The aim here is a volume per atom of 26.04 Å³ for Cs2LiLuCl6 (R-3m), accurate to 0.02 Å³, and the setting to vary is the strain along [11-20] under uniaxial stress. All runs use LDA in VASP. We should keep in mind that runs can only be made at the following settings: -1.2, 0, +1.2 and +2.4 %.

We begin at 0 % and obtain 25.92 Å³.

The value so far is too low. Since stretching a crystal usually gives it more volume, the next setting should lie on the side this indicates, and so we take +1.2 %, which gives 26.05 Å³. The result is close enough to the target of 26.04 Å³, and no further runs are needed.